For GdVO4 (I4_1/amd), I searched for the biaxial strain in the (001) plane that gives an in-plane stress of 1.97 GPa within 0.40 GPa, using calculations with SevenNet-0 in SevenNet 0.13.0. Only -2, -1, +1 and +2 % could be used as settings in my runs.

I began with a run at -2 %, which gave -4.54 GPa. The value so far was too low. Since more stretching needs more tensile stress, I moved to +1 %, which gave 1.86 GPa. Since this lies within the tolerance, I took it as the final result and stopped.